# Tuning the band gap of C (diamond) by pressure

My aim in this section is to find the pressure at which C (diamond) attains a band gap of 6.954 eV, to within 0.010 eV. The calculations were done with SCC-DFTB, using DFTB+. The available data are limited to the settings 0, 4, 8, 12 and 16 GPa.

The run at 4 GPa, with which I began, gives 6.987 eV. This is too high. Since one run does not tell me in which direction to move, I made a second run at 0 GPa, which gives 6.935 eV. No setting meets the tolerance. The target of 6.954 eV lies between the results for 0 GPa and 4 GPa, two neighbouring settings, but neither comes close enough. The nearer of the two is 0 GPa, with 6.935 eV, and a straight line between the two results reaches the target at about 1.5 GPa.